This entry records the search for the strain along [001] under uniaxial stress at which the transverse strain of SiC (zinc blende) reaches 0.8 %, within 0.1 %. Each run is a MACE-MPA-0 calculation performed in MACE 0.3.16. Calculations are available only at the following settings: -2.4, -1.2, +1.2 and +2.4 %.

Starting at −1.2 %, the value obtained is 0.4 %. So far the result is too low. It is known that a crystal that is stretched in one direction usually shrinks across it. The search therefore moves to −2.4 %, which yields 0.8 %. This is close enough to the target of 0.8 % to satisfy the tolerance. The search therefore ends, having required two runs.